At which biaxial strain in the (0001) plane does the density of SrCaO2 (R-3m) reach 4.238 g/cm³, within 0.010 g/cm³? Calculations with PET-OMat-S+D3(BJ) in UPET 0.3.1 answer this. Runs are available only at -2, -1, 0, +1 and +2 %.

A first calculation at 0 % yields 4.298 g/cm³. So far the value was too high. The next setting, +1 %, lies on the side indicated by the fact that stretching a crystal usually lowers its density. Its result was 4.241 g/cm³. The value is close enough to the target, so no further run is needed. The search took two runs.